**Finding the strain along [0001] under uniaxial stress that gives Zn3Cd2Se2S3 (R3m) a set uniaxial stress**

The task is to set the strain along [0001] under uniaxial stress so that the uniaxial stress of Zn3Cd2Se2S3 (R3m) is -2.601 GPa, give or take 0.300 GPa. We use MACE-MPA-0+D3(BJ) calculations in MACE. The runs are limited to -3, -1.5, +1.5 and +3 %.

We start at +1.5 %. The result is 1.395 GPa. The value so far is too high. We know that more stretching needs more tensile stress. So the next run used -3 %. It gave -2.590 GPa. That is close enough to the target of -2.601 GPa. The search stops here.